Worked exercise: screening films that contain mercury for a given electron affinity

Using PBE in SIESTA, we calculated the electron affinity of one candidate at a time, looking among 10 films that contain mercury for a value of 3.2 eV within 0.1 eV. The calculations started from structures that had been relaxed with PBEsol.

The band gap of each candidate was already known from earlier calculations and is listed below.

| candidate | crystal structure | film | band gap (eV) |
|---|---|---|---|
| HgCdSe2(11-20) | P3m1 | 8.7 Å | 1.392 |
| HgPb3Te3Se(010) | Amm2 | 6.1 Å | 0.603 |
| CdHg2Te3(11-20) | P3m1 | 4.6 Å | 1.860 |
| ScGaHgO4(11-20) | R3m | 6.7 Å | 1.738 |
| Cd3HgTe3Se(11-20) | R3m | 4.5 Å | 2.073 |
| Zn3CdHgS5(11-20) | R3m | 7.8 Å | 2.132 |
| Zn2HgTe2Se(11-20) | P3m1 | 4.3 Å | 2.333 |
| MgZnHgTe3(11-20) | P3m1 | 4.5 Å | 2.412 |
| Hg2AsI(11-20) | R3m | 4.5 Å | 2.473 |
| MgHgTeSe(11-20) | R3m | 11.1 Å | 1.268 |

For films that contain mercury, earlier results indicated that a larger band gap mostly went with a smaller electron affinity. We used this to choose among the candidates. For the first candidate, ScGaHgO4(11-20), the calculation gave 4.2 eV. Being too high, the result led to the choice of Hg2AsI(11-20), a crystal with a larger band gap of 2.473 eV, which yielded 2.9 eV. Treating the last two results as lying on a straight line suggested a band gap of about 2.303 eV, so Zn2HgTe2Se(11-20), with 2.333 eV, was calculated next, yielding 3.0 eV. Drawing a straight line through the last two results, we estimated that the target lay at a band gap of about 2.053 eV. The closest remaining candidate was Cd3HgTe3Se(11-20) (2.073 eV), which gave 3.2 eV. This crystal met the target within the tolerance, and the search ended after four runs.